The pressure at which the maximum zone-centre phonon frequency without LO shift of BN (R3m) reaches 1361.75 cm⁻¹, within 1.00 cm⁻¹, is sought here by calculations with rev-vdW-DF2 in VASP. The settings considered here are restricted to 0, 1.5, 3 and 4.5 GPa.

The search is begun at 0 GPa, where 1341.47 cm⁻¹ is found. The first calculation used the setting at one end of the range and gave a value below the target. The search was accordingly restricted to the remaining side, where 1.5 GPa yielded 1348.65 cm⁻¹. From a straight line through the two most recent results, the target is expected at about 4.2 GPa. The run is made at 4.5 GPa, the nearest available setting, and gives 1361.65 cm⁻¹. The result is therefore sufficiently close to the target of 1361.75 cm⁻¹, and no further runs were needed.